For Si9Ge7 (Pm), the aim is a strain normal to the plane of 1.37 %, within 0.10 %. The question is what biaxial strain in the (010) plane gets there, and Tersoff calculations in LAMMPS answer it. The calculations can only be run at a fixed set of settings: -2.4, -1.2, +1.2 and +2.4 %.

The first run, at −1.2 %, gives 0.65 %.

The result so far is too low, and physics points the way: a crystal that is stretched in a plane usually gets thinner across it. Moving accordingly to −2.4 % gives 1.32 %.

With that, the target of 1.37 % is met within the tolerance after two runs.